For AlGa3AsP3 (Cm), which strain along [010] under uniaxial stress gives a uniaxial stress of -1.884 GPa within 0.400 GPa? Calculations with PBEsol in VASP 6.6.1 decide. Restriction: the setting is limited to -3, -1.5, +1.5 and +3 %.

At -3 %, the first run gives -4.121 GPa.
Result so far: too low. Known relation: more stretching needs more tensile stress. Next setting accordingly: +1.5 %. Value: 1.858 GPa.
Estimate (straight line, last two runs): -1.3 %. Available setting closest to it: -1.5 %, with -1.994 GPa.
-1.994 GPa at -1.5 % is within the tolerance. Search finished after three runs.